## The ionisation energy of SbAsTe2Se (single layer) as a function of biaxial strain in its plane: work so far

At which biaxial strain in its plane does SbAsTe2Se (single layer) reach an ionisation energy of 4.998 eV, within 0.020 eV? We settle this with PBE calculations done in GPAW 26.7.0. The calculations can be done at 0, +1.5, +3 and +6 % and at no other settings.

The first run, at 0 %, gives 4.954 eV.

The first run already used the setting at the end of the range, and its value came out too low. Only settings on one side remain, so the next run used +3 %, which gave 5.145 eV.

We now know the target falls between 0 % and +3 %. The run at +1.5 %, inside that range, gives 5.063 eV.

Settings 0 % and +1.5 % sit next to each other and their results enclose the target of 4.998 eV. Neither is close enough to count. The nearer one is 0 %, which gave 4.954 eV. Drawing a straight line between the two results, the target would be met at roughly +0.6 %.

The runs described so far are summarised below, in the order in which we made them.

```json
[
  {"strain (%)": 0, "ionisation energy (eV)": 4.954},
  {"strain (%)": 3, "ionisation energy (eV)": 5.145},
  {"strain (%)": 1.5, "ionisation energy (eV)": 5.063}
]
```